Screening crystals of space group Imm2 that contain phosphorus for a prescribed maximum zone-centre phonon frequency without LO shift

The aim is to find, among 10 crystals of space group Imm2 that contain phosphorus, a crystal whose maximum zone-centre phonon frequency without LO shift equals 675.55 cm⁻¹ to within 30.00 cm⁻¹. Candidates are evaluated successively by PET-OMat-S+D3(BJ) calculations with UPET.

For each candidate, the volume per atom has been determined in earlier calculations. These values are collected below.

| candidate | volume per atom (Å³) |
|---|---|
| Al2In5As6P | 26.35 |
| Ga3In2AsP4 | 22.80 |
| Ga5AsP4 | 20.69 |
| Al5B2P7 | 17.42 |
| AlIn2P3 | 23.57 |
| Al5AsP4 | 20.72 |
| AlB3P2N2 | 13.80 |
| In5AsP4 | 26.14 |
| GaB3P2N2 | 13.96 |
| AuSi2P3 | 18.82 |

As earlier results for crystals of space group Imm2 that contain phosphorus show, candidates whose volume per atom is larger usually have a maximum zone-centre phonon frequency without LO shift that is lower. The search is steered by this trend.

1. The initial candidate, Ga3In2AsP4, returns a maximum zone-centre phonon frequency without LO shift of 360.23 cm⁻¹.
2. The value lies below the target. The next candidate, Al5B2P7, has a smaller volume per atom of 17.42 Å³ and gives 688.49 cm⁻¹.

Its result meets the target of 675.55 cm⁻¹, so this is the crystal that was looked for.